### Finding the pressure that gives ZnSnO2 (P4mm) a chosen density

The task is to find the pressure at which ZnSnO2 (P4mm) has a density of 6.323 g/cm³, within 0.050 g/cm³, using PBE+D3(BJ) in GPAW 26.7.0. The choice is limited to 0, 2, 4 and 6 GPa, since runs are possible only there.

The search starts at 0 GPa, which gives 5.372 g/cm³. The value so far is too low. Since pressure raises the density, the next setting is 2 GPa, which gives 5.785 g/cm³. By a straight line through the last two points the target lies at about 4.6 GPa. The run at 4 GPa, nearest to it, gives 6.072 g/cm³. A straight line through the last two runs reaches the target at about 5.7 GPa. The nearest available setting, 6 GPa, gives 6.302 g/cm³. The result is within the tolerance, and no further run is needed.